This section determines the pressure that brings the lattice parameter b of AlCuI3Br (Cm) to 3.8701 Å within 0.0020 Å. The calculations use PBE+D3(BJ) in VASP. We can run the calculation only at 0, 0.5, 1 and 1.5 GPa.

We begin at 1.5 GPa and obtain 3.8438 Å. So far the value is too low. Given that pressure usually shortens the lattice parameters, the search turns to 0.5 GPa, where the calculation yields 3.8704 Å.

The value falls within the tolerance, which concludes the search. An interpolation between the runs puts the exact value of 3.8701 Å near 0.511 GPa.